**Screening crystals that contain cadmium by effective hole mass**

The search is among 9 crystals that contain cadmium. The target is an effective hole mass of 0.156 mₑ, within 0.020 mₑ. Calculations are made singly, with PBEsol+D3 in SIESTA. The crystal structures were relaxed beforehand with PBEsol. This is a different method. Earlier work provides minimum direct gap for each candidate, as listed in the following table.

```
candidate,structure,minimum direct gap (eV)
Cd7HgS8,Cm,1.069
MgCdHgSe3,P3m1,0.383
MgCdHgTe3,P3m1,0.561
Zn6Cd2SeS7,P3m1,1.423
Cd7HgTe8,Cm,0.602
MgZn2Cd3Te6,P3m1,0.999
Mg2ZnCdO4,Pm,1.185
Cd7HgSe8,Cm,0.496
Ga2CdSe4,I-4,1.487
```

Among crystals that contain cadmium, a larger minimum direct gap has mostly been found together with a larger effective hole mass. The choice of candidates is guided by this.

A first calculation is made for MgZn2Cd3Te6. It gives 0.266 mₑ.

This is too high. So a crystal with a smaller minimum direct gap is taken next: MgCdHgTe3, with 0.561 eV. It gives 0.133 mₑ.

The last two results are joined by a straight line. It meets the target near a minimum direct gap of 0.637 eV. So Cd7HgTe8 is taken, at 0.602 eV, and gives 0.147 mₑ.

The target of 0.156 mₑ is met by this crystal. The search stops here.